Let us find the biaxial strain in the (0001) plane at which SnPbTeS (R3m) reaches a volume per atom of 27.667 Å³, to within 0.020 Å³. We try settings one at a time, calculating each with GPAW at the PBEsol level. For this exercise, a calculation can be done at -1.5, -1, -0.5 and 0 %, but not in between or beyond these values.

At -1 %, the first calculation gives 27.794 Å³.

So far the result is too high. Here it helps that stretching a crystal usually gives it more volume. Following that, we move to -1.5 %, which gives 27.666 Å³. That is close enough to the target of 27.667 Å³, and we can stop.